The question here is the pressure at which P3N5 (Imm2) attains a volume per atom of 9.23 Å³, within 0.03 Å³, and it is answered by calculations with PBEsol in VASP 6.6.1. Runs could be performed at 0, 2, 4 and 6 GPa and at no other settings.

A first calculation at 0 GPa gives 9.32 Å³. Here the value was too high, and pressure lowers the volume per atom. The next setting chosen on that basis was 4 GPa, giving 9.01 Å³. The last two runs, joined by a straight line, point to about 1.2 GPa. The closest available setting, 2 GPa, gives 9.16 Å³. The search therefore ends without a match. Its closest result is 9.16 Å³, obtained with 2 GPa. The target of 9.23 Å³ lies between the results for 0 GPa and 2 GPa, and a straight line through them would reach it at roughly 1.1 GPa.